To find out which biaxial strain in the (001) plane gives SnSiO4 (Cmmm) a volume per atom of 10.417 Å³, within 0.020 Å³, we carry out a series of CHGNet 0.3.0 calculations in the chgnet package. Calculations are available only at the following settings: 0, +1, +2 and +3 %.

At +1 %, the first run gives 10.278 Å³.

The value so far is too low. Since stretching a crystal usually gives it more volume, the next setting to try is +2 %, which gives 10.410 Å³.

This is within the tolerance, so the search ends here after two runs.